The goal here is to find, among 12 crystals of two elements, one with a melting point of 403.7 K, within 50.0 K. Candidates were calculated one after another with r2SCAN in VASP. A machine-learned potential gave a first melting point, which was then corrected to r2SCAN.

The Debye temperature of each candidate is known from earlier calculations and listed below.

| candidate | structure | elastic Debye temperature (K) |
|---|---|---|
| LaAl2 | cubic Laves | 376.92 |
| YSe | rock salt | 284.95 |
| BeNi | CsCl type | 648.65 |
| AgBr | rock salt | 145.19 |
| SrPd2 | cubic Laves | 253.41 |
| MgSe | zinc blende | 264.05 |
| MgS | rock salt | 591.96 |
| AlSb | zinc blende | 297.68 |
| HfIr3 | Cu3Au type | 383.83 |
| CaAl2 | cubic Laves | 517.87 |
| Mg2Pb | antifluorite | 261.23 |
| MgAu | CsCl type | 230.41 |

Earlier data on crystals of two elements point the way here. Those with a higher Debye temperature mostly show a higher melting point. First in line is LaAl2. Its melting point is 1626.9 K. Since the value is too high, the next candidate should have a lower Debye temperature. That is AgBr, at 145.19 K, and it yields 434.9 K. The search is finished: this is the crystal that was sought, found after two runs.